Problem: at which biaxial strain in the (110) plane does the band gap of Sr2SnO4 (I4/mmm) reach 3.63 eV, within 0.02 eV? We answer this with r2SCAN calculations in VASP. Calculations are available only at the following settings: -1.6, -0.8, 0, +0.8 and +1.6 %.

Starting at 0 %, the calculation yields 3.53 eV. This is too low. With one point we cannot tell which way to go, so a second run is made at +1.6 %. It gives 3.34 eV. Next, a straight line through the two latest points suggests about −0.84 %. The nearest available choice, −0.8 %, yields 3.62 eV. We have reached the target of 3.63 eV within the tolerance, so we stop.